For AlGaCu2O4 (P-3m1), which biaxial strain in the (0001) plane brings the band gap to 1.28 eV, give or take 0.01 eV? We find out by running PBEsol in FLEUR. Calculations can be done at -1.2, 0, +1.2 and +2.4 % and at no other settings.

Starting at 0 %, we obtain 1.35 eV. Too high so far. A second run at -1.2 %, to learn the direction, gives 1.38 eV. From a linear estimate, the target should lie near +2.8 %. The closest setting available is +2.4 %, giving 1.25 eV. Going by a straight line through the two latest runs, the target sits at about +1.6 %. We run at +1.2 % and obtain 1.30 eV. The target of 1.28 eV lies between the results for +1.2 % and +2.4 %, but neither is within the tolerance. The closest is +1.2 %, with 1.30 eV. A straight line between the two results would reach the target at about +1.7 %.